The pressure is varied until the volume per atom of Si7Ge2C5 (R3m) comes to 13.325 Å³, within 0.030 Å³. The runs use rVV10 in Quantum ESPRESSO 7.5. Runs can only be done at 0, 1, 2 and 4 GPa.

Starting at 2 GPa, the calculation gives 13.624 Å³.

The current result is too high, and pressure lowers the volume per atom. The search therefore continues with 4 GPa, which gives 13.327 Å³.

That lies within the tolerance around the target of 13.325 Å³. The search stops here.